Screening films with (001) faces that contain yttrium for a target surface energy

Among 8 films with (001) faces that contain yttrium, I'm looking for one whose surface energy comes to 1.00 J/m², within 0.03 J/m². Method: r2SCAN in the unnamed code, one candidate per run. Here is the mean nearest-neighbour distance for each candidate, taken from earlier calculations.

```
candidate,crystal structure,film,mean nearest-neighbour distance (Å)
YGe3(001),Cmcm,3.9 Å,2.5692
Y(001),fcc,14.9 Å,3.5078
YP(001),rock salt,8.4 Å,2.7973
Y4ScAs5(001),I4/m,8.5 Å,2.8104
YP5(001),P2_1/m,10.3 Å,2.2858
LaYO3(001),C2/m,17.2 Å,2.2812
YSc2N3(001),Immm,4.9 Å,2.2741
Y5AuTe4(001),I4/m,12.1 Å,2.9266
```

Earlier results for films with (001) faces that contain yttrium show that those with a larger mean nearest-neighbour distance mostly have a lower surface energy. That guides which candidate to try.

First candidate: YSc2N3(001). Its surface energy comes out at 3.50 J/m². Too high. Going to a larger mean nearest-neighbour distance, I picked Y(001) (3.5078 Å), which gives 1.00 J/m². That matches the target of 1.00 J/m², and the search is done after two runs.